Which of these 14 crystals that contain aluminium reaches an effective hole mass of 1.022 mₑ within 0.080 mₑ? Running them in turn with WC in SIESTA. Before these runs, all structures were relaxed with PBE. Below is the minimum direct gap for every candidate, taken from earlier calculations.

```
candidate   structure  minimum direct gap (eV)
AlGa5As2P4       P3m1                      0.8
Al2GaInN4          Pm                      1.6
Al2Ga3As5       I-4m2                      0.7
Al2SeS         Pmn2_1                      1.7
LuScAl2O6       P-3m1                      4.0
LaScAl2O6         R32                      3.8
Sc5AlN6          P31m                      0.7
AlIn5P6         P-4m2                      0.8
ScAl2InO6          R3                      3.3
Al6GaAs6P        Imm2                      1.4
Al2Ga3P5        I-4m2                      1.4
Al6BAs6P         Imm2                      1.0
Al2O3            C2/m                      4.6
AlGaInP3           Cm                      1.5
```

We pick using a trend seen before in crystals that contain aluminium. Those with a larger minimum direct gap mostly have a larger effective hole mass. The trend is not assumed beyond crystals that contain aluminium. First calculation, Al2O3: 4.308 mₑ. Too high. Next comes Al2Ga3As5, whose minimum direct gap is smaller at 0.7 eV. Its result is 0.114 mₑ. From the last two results, a straight line points to a minimum direct gap of about 1.5 eV. Ran AlGaInP3 (1.5 eV): 0.231 mₑ. This is below the target, so a crystal with a larger minimum direct gap is next: Al2SeS, with 1.7 eV. It gives 0.971 mₑ. That matches the target of 1.022 mₑ. This is the crystal we looked for.